Among 13 crystals of three elements, the one with a formation energy of −2.0359 eV/atom, within 0.1000 eV/atom, is sought. The formation energy is calculated with SevenNet-0+D3(BJ) in SevenNet for one candidate at a time.

For each candidate, the mean nearest-neighbour distance obtained in earlier calculations is shown below.

\begin{tabular}{lr}
\hline
candidate & mean nearest-neighbour distance (Å) \\
\hline
Al4BiSb3 (P-4m2) & 2.6751 \\
ScAsO4 (I4\_1/amd) & 1.7833 \\
TaCuO3 (R-3c) & 1.9929 \\
AlAuSe2 (Pmn2\_1) & 2.4413 \\
Mg2Sn3O5 (R3m) & 2.0902 \\
ZrHf3O8 (P-42m) & 2.0633 \\
ZnCdCl4 (P2/m) & 2.5045 \\
MgCd2Cl6 (P-31m) & 2.5534 \\
BiSbBr6 (C2) & 2.8405 \\
WMoSe4 (Pm) & 2.5312 \\
Ga4TeSe3 (P3m1) & 2.4777 \\
Cs2PdF6 (Fm-3m) & 2.2294 \\
LuYO3 (R-3c) & 2.1781 \\
\hline
\end{tabular}

For crystals of three elements, it is known from earlier results that a larger mean nearest-neighbour distance is mostly accompanied by a higher formation energy. This trend is used to select the next candidate. The search starts with AlAuSe2, which gives −0.4781 eV/atom. A smaller mean nearest-neighbour distance is sought in the next candidate because the last result lies above the target. This leads to TaCuO3, with 1.9929 Å, which gives −2.0280 eV/atom. This is within the tolerance around the target of −2.0359 eV/atom, so this crystal is the one sought. The search is ended after two runs.